Screening crystals of space group Cmmm that contain tungsten for a given mean nearest-neighbour distance

Using UPET with PET-MAD-S 1.6, we calculate the mean nearest-neighbour distance of 13 crystals of space group Cmmm that contain tungsten one at a time, until one reaches 2.66 Å within 0.03 Å.

Each candidate comes with a known mean atomic mass, listed here.

| candidate | mean atomic mass (u) |
|---|---|
| TaWMo4 | 124.8 |
| NbW3 | 161.1 |
| HfTiW2O8 | 60.2 |
| W5Mo | 169.2 |
| Ta3WC4 | 96.8 |
| WMoS2O2 | 62.7 |
| VW3 | 150.6 |
| WTeO6 | 50.9 |
| TiW5 | 161.2 |
| WMoSi4 | 65.4 |
| WMo | 139.9 |
| TaW | 182.4 |
| Ti2Ru3W | 97.1 |

Earlier results for crystals of space group Cmmm that contain tungsten show that those with a higher mean atomic mass mostly have a larger mean nearest-neighbour distance. We use this to guide the choice of candidates.

We begin with NbW3, which gives 2.74 Å. We are above the target, and a crystal with a lower mean atomic mass comes next: VW3, at 150.6 u. Its result is 2.66 Å. That matches the target of 2.66 Å, so this is the crystal we wanted, and the search is complete after two runs.